Among 12 crystals of two elements, a crystal with an elastic constant C11 of 545.4 GPa (tolerance 20.0 GPa) is sought. Candidates are calculated one after the other with vdW-DF-cx using SIESTA. The volume per atom of each candidate is known from earlier calculations and is listed in the following table.

| candidate | volume per atom (Å³) |
|---|---|
| CaAl2 (P6/mmm) | 22.194 |
| NbIr3 (Cu3Au type) | 14.730 |
| GaS (R-3m) | 21.969 |
| VMn (CsCl type) | 11.511 |
| Hf3N4 (Fd-3m) | 13.134 |
| SnTe2 (R-3m) | 31.685 |
| FeRh (CsCl type) | 13.216 |
| NbRh3 (Cu3Au type) | 14.371 |
| Cd6Mo (Fm-3m) | 21.023 |
| TaRh3 (Cu3Au type) | 14.380 |
| Mg2Sn (antifluorite) | 26.230 |
| ZrS2 (CdI2 type) | 21.764 |

Among crystals of two elements, those with a larger volume per atom have mostly been found to have a lower elastic constant C11. The choice is guided accordingly.

A first calculation is made for Hf3N4, giving 333.9 GPa. Since the result is too low, a smaller volume per atom is required. The candidate VMn (11.511 Å³) gives 551.9 GPa. This is the crystal that was sought, and the search ends after two runs.